Among 9 crystals that contain iridium, we look for one whose Fermi velocity equals 3.791 ×10⁵ m/s within 0.100 ×10⁵ m/s. GPAW 26.7.0 calculates the Fermi velocity at the MS2 level for one candidate at a time.

Earlier calculations give the volume per atom of each candidate, as listed below.

```
candidate         volume per atom (Å³)
HfIr (P4/mmm)                   16.897
TaCo2Ir (P4/mmm)                12.694
Al2Ir (P4/mmm)                  16.902
CrIr (P4/mmm)                   12.733
AlIr (CsCl type)                13.367
TaIr (P4/mmm)                   15.554
NbCo2Ir (P4/mmm)                12.704
TiCo2Ir (P4/mmm)                12.171
VIr (P4/mmm)                    13.537
```

Earlier results show a trend within crystals that contain iridium. A larger volume per atom mostly comes with a higher Fermi velocity, which points to the next candidate.

The first candidate is VIr, with a Fermi velocity of 4.580 ×10⁵ m/s.

To bring the value down, we pick a crystal with a smaller volume per atom, TaCo2Ir at 12.694 Å³. It gives 3.803 ×10⁵ m/s.

This crystal meets the target of 3.791 ×10⁵ m/s, so the search ends after two runs.